Searching crystals that contain barium for a target longitudinal speed of sound

The question is which of 11 crystals that contain barium has a longitudinal speed of sound of 3.1 km/s, to within 0.2 km/s. We answer it with PBE calculations in ABINIT, one candidate at a time. We collect the volume per atom of the candidates, taken from earlier calculations, in the following table.

```
candidate,structure,volume per atom (Å³)
CsBaI3,cubic perovskite,61.71
BaTe,rock salt,44.41
BaZrO3,cubic perovskite,15.16
BaSi2,P4_332,25.81
BaTaO3,cubic perovskite,13.96
BaMgS2,R-3m,25.04
BaCaZr2O6,Fm-3m,14.68
BaO,rock salt,22.03
BaTiO3,cubic perovskite,13.09
BaS,rock salt,33.56
BaSe,rock salt,37.20
```

The choice follows a trend from earlier results for crystals that contain barium: those with a larger volume per atom mostly show a lower longitudinal speed of sound.

Starting with BaTaO3, we find a longitudinal speed of sound of 5.9 km/s. Being above the target, this points to a crystal with a larger volume per atom, and BaTe, at 44.41 Å³, yields 3.2 km/s. This crystal meets the requirement, and no further candidates need checking.